Searching among films that contain nitrogen for a chosen minimum direct gap

The task is to find, among 10 films that contain nitrogen, one with a minimum direct gap of 2.83 eV, give or take 0.09 eV. Candidates are calculated one by one with PBEsol in Quantum ESPRESSO 7.5. The table that follows sets out the mean nearest-neighbour distance for each candidate, taken from earlier calculations.

| candidate | crystal structure | film | mean nearest-neighbour distance (Å) |
|---|---|---|---|
| ScAlN2(11-20) | P3m1 | 6.7 Å | 1.888 |
| Hf2N2O(001) | C2/c | 7.2 Å | 2.042 |
| Ga2InN3(100) | Cmc2_1 | 5.0 Å | 1.903 |
| MgSiN2(110) | I-42d | 11.4 Å | 1.805 |
| Sc3InN4(110) | P4/mmm | 4.5 Å | 2.141 |
| SrSiN2(010) | P2_1/c | 10.9 Å | 1.907 |
| Sr3AlN3(0001) | P6_3/m | 8.0 Å | 2.156 |
| YN(001) | – | 7 Å, Y at the surface | 2.350 |
| AlN(10-10) | wurtzite | 16.2 Å | 1.858 |
| MgSnN2(11-20) | R3m | 3.4 Å | 1.954 |

Earlier results for films that contain nitrogen show that those with a larger mean nearest-neighbour distance mostly have a smaller minimum direct gap, which helps to guide the choice.

We start with Ga2InN3(100), which gives 1.16 eV.

Too low, so we turn to a smaller mean nearest-neighbour distance, choosing MgSiN2(110) (1.805 Å), which gives 2.86 eV.

That settles it: this is the crystal that meets the target of 2.83 eV.